**Matching a target formation energy among crystals that contain mercury**

The target was a formation energy of 0.2836 eV/atom, within 0.0200 eV/atom, among 11 crystals that contain mercury. Each candidate was calculated separately with PBE in VASP.

The following table gives the mean nearest-neighbour distance of the candidates, as found in earlier calculations.

| candidate | mean nearest-neighbour distance (Å) |
|---|---|
| ZnHgSiSe4 (I-4) | 2.39 |
| V3Hg8Pd (P4/mmm) | 3.00 |
| Ca2Hg3Ge (R-3m) | 3.14 |
| Zn2CdHgS4 (P3m1) | 2.43 |
| Mg3HgS4 (Cm) | 2.48 |
| RbCdHg3As3 (Pmm2) | 2.89 |
| Cu2HgSnSe4 (I-42m) | 2.50 |
| Hg2AsCl (P3m1) | 2.67 |
| KHg4As3 (P4/mmm) | 2.89 |
| ZnHgPb6S8 (P2/m) | 2.65 |
| Zn3HgTe2SeS (Cm) | 2.52 |

Earlier results for crystals that contain mercury had shown that those with a larger mean nearest-neighbour distance mostly had a higher formation energy. This guided the choice of candidates.

1. The search started with Hg2AsCl, for which the result was -0.1705 eV/atom.
2. The value lay below the target. V3Hg8Pd, with a larger mean nearest-neighbour distance of 3.00 Å, was calculated next and gave 0.2802 eV/atom.

This was the crystal that had been looked for, and the search ended.